# Lattice parameter b of Mg3ZnTe4 (Cmmm) as a function of share of Te replaced by Se

This entry determines the share of Te replaced by Se at which the lattice parameter b of Mg3ZnTe4 (Cmmm) reaches 11.375 Å, within 0.020 Å, using r2SCAN calculations in VASP. Of all possible settings, only 0, 12.5, 75 and 100 % are covered by calculations.

A first calculation at 75 % returns 11.322 Å.

The result falls short of the target. To find the direction, a second run follows at 12.5 % and yields 11.369 Å.

With that, the result lies within the tolerance, and the search stops after two runs.